The question here is which of 10 crystals that contain platinum has a Young's modulus of 358 GPa, within 6 GPa. The Young's modulus is calculated with LDA in Quantum ESPRESSO, one candidate at a time.

Earlier calculations give the formation energy for every candidate, as follows:

```
candidate              formation energy (eV/atom)
PtIrSi (half-Heusler)                      -0.696
ZrPtGe (half-Heusler)                      -1.050
CoPtSi (half-Heusler)                      -0.580
PtRhSi (half-Heusler)                      -0.833
PtWMo2 (P4/mmm)                            -0.097
Ta2PtW (P4/mmm)                            -0.287
ScPt (CsCl type)                           -1.234
HfPtGe (half-Heusler)                      -1.020
Sc3Au2Pt (P-3m1)                           -0.980
Ti2PtW (P4/mmm)                            -0.577
```

For crystals that contain platinum, earlier results suggest that the formation energy and the Young's modulus mostly rise together: a higher formation energy tends to mean a higher Young's modulus. I chose the candidates with this in mind.

First came Sc3Au2Pt. Its Young's modulus came out at 112 GPa. The value is too low, so the next choice was PtWMo2, whose formation energy is higher at -0.097 eV/atom. It came out at 354 GPa. Since that is close enough to 358 GPa, this crystal is the one the search was meant to find, and the search ends after two runs.